We look for a crystal among 8 crystals of space group Pmm2 that contain tin with a formation energy of 0.050 eV/atom, to within 0.008 eV/atom. Each run covers one candidate, with PET-OMat-S in UPET. For each candidate, the mean nearest-neighbour distance from earlier calculations is listed below.

| candidate | mean nearest-neighbour distance (Å) |
|---|---|
| InNi3Pd3Sn | 2.535 |
| SiGeSn2 | 2.585 |
| TiSiSnC | 2.147 |
| Cu3Ag3Sn2 | 2.781 |
| Ni3Ag3Sn2 | 2.739 |
| Cu2AgSn | 2.749 |
| NiCuSnBi | 2.590 |
| InNi3Cu3Sn | 2.454 |

Earlier results for crystals of space group Pmm2 that contain tin show that those with a larger mean nearest-neighbour distance mostly have a lower formation energy. This guides the choice.

We start with InNi3Cu3Sn. Its formation energy comes out as 0.259 eV/atom.

The result is above the target, so the next candidate has a larger mean nearest-neighbour distance. Cu2AgSn, at 2.749 Å, gives 0.051 eV/atom.

This is the crystal that was looked for, and the search ends.